For BN (zinc blende), the biaxial strain in the plane normal to [001] is to be found at which the pressure equals -11.91 GPa to within 0.70 GPa. The question is answered by calculations with r2SCAN, using the unnamed code. No settings other than +0.5, +2, +2.5 and +3 % were considered in the calculations.

The first run, at +3 %, gives -16.58 GPa. The next run used +2.5 %, which gave -14.06 GPa. This setting was chosen on the side indicated by physics, since stretching a crystal lowers the pressure in it and the preceding value was too low. By a linear estimate from the last two runs, the target lies at about +2.07 %. The run is made at the nearest available setting, +2 %, and gives -11.46 GPa. The target -11.91 GPa is thereby reached within the tolerance, and no further runs were made.